Here we search 9 crystals that contain titanium for a maximum zone-centre phonon frequency without LO shift of 494.3 cm⁻¹. The tolerance is 20.0 cm⁻¹. We calculate one candidate after the other with PET-OMAD-S in UPET.

The table below gives the known mean atomic mass of each candidate.

| candidate | structure | mean atomic mass (u) |
|---|---|---|
| TiTaAlW | F-43m | 110 |
| MgTiO3 | R-3 | 24 |
| TiVGe2 | Cmmm | 61 |
| Ti4B3C | Pm | 29 |
| Hf3TiC2N2 | P4mm | 79 |
| Ti3NbSi8 | Pmm2 | 38 |
| Ti3MoN2 | Imm2 | 45 |
| Ti3CN2 | Immm | 31 |
| Ti5Ta | P-62m | 70 |

Among crystals that contain titanium, a higher mean atomic mass mostly goes with a lower maximum zone-centre phonon frequency without LO shift, according to earlier results. That helps us pick the next candidate.

We begin with Ti5Ta and get 286.1 cm⁻¹. Too low. The next candidate should have a lower mean atomic mass. We choose Ti3NbSi8, whose mean atomic mass is 38 u, and get 456.4 cm⁻¹. Draw a straight line through the last two results. It reaches the target near a mean atomic mass of 31 u. The closest remaining candidate is Ti3CN2 (31 u), and it gives 687.3 cm⁻¹. After three runs, the search stops here without a match. The results so far, read together with the rule that guided the search, put the wanted mean atomic mass between 31 u and 38 u. None of the untried candidates falls in that range. The closest result was for Ti3NbSi8, at 456.4 cm⁻¹.